Finding the strain along [0001] under uniaxial stress at which the volume per atom of Ge3N4 (P6_3/m) is 12.57 Å³, within 0.02 Å³, took several SevenNet-l3i5+D3(BJ) calculations in SevenNet, which I describe below. I should add that I can only run the calculations at -1.5, 0, +1.5 and +3 % and at nothing in between.

To begin with I tried 0 %, which gave 12.47 Å³.

The value so far was too low, and since stretching a crystal usually gives it more volume, the next setting had to lie on the side that corrects this. I chose +1.5 %, which gave 12.58 Å³.

Since this lies within the tolerance, the search was complete after two runs.

Exactly 12.57 Å³ would lie at about +1.36 %, going by an interpolation between the runs.